Sought: the biaxial strain in the (0001) plane that brings the minimum direct gap of AlGa2InO6 (R3) to 3.04 eV, within 0.03 eV. Each run uses PBEsol in ABINIT. The choice is limited to -2.4, -1.2, 0, +1.2 and +2.4 %, since calculations are possible at these settings and at no others.

Starting at 0 %, the result is 2.89 eV. Since the result is too low and a single run says nothing about direction, -2.4 % is tried next. The result is 3.09 eV. Since the target falls between the results at -2.4 % and 0 %, the next run is at -1.2 %, between them. It gives 3.02 eV. Since the result is within the tolerance, the search ends.